## Dependence of the band gap of H5C9SClO (P-1) on pressure

The pressure at which the band gap of H5C9SClO (P-1) reaches 1.972 eV, within 0.006 eV, is determined from r2SCANh calculations performed with VASP. Prior to these calculations, all structures were relaxed with HSE06+D3. Only the settings 0, 0.5, 1 and 2 GPa were accessible to the calculations.

A value of 1.939 eV results from the initial calculation at 1 GPa. Since the value is too low and its dependence on the setting is not yet known, a run at 2 GPa is added, giving 1.893 eV. A linear estimate from the last two runs places the target near 0.28 GPa, so the closest available setting, 0.5 GPa, is used next and yields 1.971 eV. The target of 1.972 eV is thus met within the tolerance, and no further runs were required.

The runs are summarized below in chronological order.

```
pressure (GPa)	band gap (eV)
1	1.939
2	1.893
0.5	1.971
```